Which of 10 crystals that contain aluminium has a band gap of 1.18 eV, within 0.10 eV? Candidates are calculated one after another with r2SCAN in the unnamed code.

Earlier calculations give the following values of formation energy for the candidates.

| candidate | structure | formation energy (eV/atom) |
|---|---|---|
| ZrTiAl4O10 | Amm2 | −3.33 |
| YAl2N3 | Immm | −1.33 |
| Ta2AlCu | P4/mmm | −0.09 |
| Al2GaTlBAs5 | R3m | −0.16 |
| Al2HgTe4 | P-42m | −0.47 |
| TiAl4Mo | C2/m | −0.36 |
| Al3Ga2InAs6 | P31m | −0.52 |
| SrAl2SnO6 | P4/mmm | −2.49 |
| Al3GaCo4 | Im-3m | −0.45 |
| ScAlGa2N4 | P-42m | −1.12 |

For crystals that contain aluminium, earlier calculations indicate that the band gap is mostly smaller where the formation energy is higher. Candidates are selected with this in mind.

A band gap of 0.00 eV is obtained for Al3GaCo4, the first candidate. Too low. A lower formation energy is chosen next, that of YAl2N3 (−1.33 eV/atom), which yields 1.78 eV. A linear estimate from the last two results places the target near a formation energy of −1.03 eV/atom. The closest remaining candidate, ScAlGa2N4 at −1.12 eV/atom, yields 3.00 eV. The result for ScAlGa2N4 moved away from the target, against the rule of thumb, so the formation energy is not all that counts. The search is continued. Since the value is too high, Al2HgTe4 is calculated next for its higher formation energy of −0.47 eV/atom. The result is 1.12 eV. With four runs made in total, this crystal is identified as the one sought.